Finding the strain along [0001] under uniaxial stress that gives ZnIn2SnO6 (R3) a chosen uniaxial stress

This search uses PBEsol in the unnamed code to find the strain along [0001] under uniaxial stress at which ZnIn2SnO6 (R3) reaches a uniaxial stress of -3.818 GPa within 0.400 GPa. The calculations can only be run at the following settings: -2.4, -1.2, +1.2 and +2.4 %.

At +1.2 %, the starting point, the calculation yields 1.899 GPa. The result so far is too high. Since more stretching needs more tensile stress, the next setting should lie on the side that corrects this, so we ran -2.4 %, which gave -3.781 GPa. This result meets the target within the tolerance, so we stopped the search at this point.